Using UPET with PET-OMat-S+D3(BJ), I looked for the biaxial strain in the (0001) plane at which the mean nearest-neighbour distance of GaInTeSe (R3m) came to 2.6379 Å, allowing a deviation of 0.0020 Å. The calculations could only be run at -2.4, -1.2, 0, +1.2 and +2.4 %.

I started at 0 %, which gave 2.6517 Å. With the result too high, I used the fact that stretching a crystal usually moves its atoms apart to pick the side of the next step. -1.2 % gave 2.6442 Å. The last two runs, joined by a straight line, pointed to about -2.2 %. The closest setting I could use was -2.4 %, and it gave 2.6368 Å. The result was within the tolerance, which ended the search after three runs.